Aim of this series: the biaxial strain in the (100) plane giving BaTiO3 (Amm2) a minimum direct gap of 2.836 eV within 0.050 eV, found from runs with r2SCAN in VASP 6.6.1. Settings available for the runs: -2.4, -1.2, 0, +1.2 and +2.4 %. Nothing in between could be run.

The series began at 0 %, with a result of 2.972 eV. Too high. With only one point the direction was not known, so a second run followed at +1.2 %, giving 3.213 eV. A linear estimate placed the target at about −0.7 %. The run was made at −1.2 % instead, as the nearest possible setting, and gave 2.713 eV. Between the neighbouring settings −1.2 % and 0 % the result crossed the target, 2.836 eV, but neither run landed within the tolerance. Best result: −1.2 %, giving 2.713 eV. A straight-line estimate placed the target near −0.6 %.

The runs were as follows, in the order they were done.

| strain (%) | minimum direct gap (eV) |
|---|---|
| 0 | 2.972 |
| 1.2 | 3.213 |
| −1.2 | 2.713 |